### Tuning the density of ZnSe (wurtzite) by share of Zn replaced by Mg

Calculations with PBEsol, done in VASP, are used to find the share of Zn replaced by Mg at which the density of ZnSe (wurtzite) comes to 4.7 g/cm³, within a tolerance of 0.1 g/cm³. For reference, the available settings are 0, 25, 50, 75 and 100 %, and no others.

A first run is made at 0 %. The result is 5.3 g/cm³. A value above the target at the outermost setting leaves settings on one side only. The next, 50 %, yields 4.2 g/cm³. The last two points define a straight line that meets the target at about 27 %. At 25 %, the closest available setting, the value is 4.8 g/cm³. With this, the target of 4.7 g/cm³ is reached within the tolerance, and no further runs are needed.